The aim is the share of Y replaced by Sc giving YS (rock salt) a lattice parameter a of 5.402 Å, within 0.020 Å, found by PBEsol calculations in Quantum ESPRESSO. Results are available solely for 0, 25, 50, 75 and 100 %.

The first run, at 75 %, gives 5.239 Å. As the value is too low and the trend unknown, a second run at 25 % yields 5.394 Å. The target of 5.402 Å is thus met within the tolerance.